Which of 11 crystals that contain potassium has a minimum direct gap of 5.079 eV, within 0.100 eV? Candidates are calculated one at a time with HSE06@PBE in GPAW 26.7.0. Before these calculations, each structure was relaxed with r2SCAN.

Candidates and their known mean atomic mass:

```
candidate  structure  mean atomic mass (u)
KAgF2          P-3m1                 46.24
K2AgBiCl6      Fm-3m                 60.77
KAs4IO6       P6/mmm                 46.81
KInS2           R-3m                 54.51
KSe3Br           R3m                 71.18
RbKCa2F6       Fm-3m                 31.87
KN3           P4/mmm                 20.28
K2Sn2Se5        C2/c                 78.94
KBaGeO3F       P-6m2                 45.15
K4PbO4           P-1                 47.51
K2TaSbO6      P4/mmm                 47.69
```

Earlier results for crystals that contain potassium indicate that those with a higher mean atomic mass mostly have a smaller minimum direct gap, and the search uses this.

Starting with KSe3Br, the result is 2.184 eV. Next, with a lower mean atomic mass: KBaGeO3F (45.15 u), giving 4.587 eV. The result lies below the target, so the search moves to a lower mean atomic mass. RbKCa2F6, at 31.87 u, gives 8.565 eV. The search ended without a match. Based on the results so far and the search rule, the wanted crystal should have a mean atomic mass between 31.87 u and 45.15 u, but no untried candidate falls in that range. The closest result was that of KBaGeO3F, at 4.587 eV.